The question was what pressure brings the density of SrTiO3 (cubic perovskite) to 5.26 g/cm³, give or take 0.01 g/cm³. I searched for the answer with PBEsol in VASP. Runs are possible only at 0, 2, 4 and 6 GPa.

At 0 GPa, the first result was 5.15 g/cm³. The value so far was too low. Since pressure raises the density, I knew which side to go to, and the next run at 4 GPa gave 5.26 g/cm³. That falls within the tolerance, so I did not need further runs. It took two runs in all.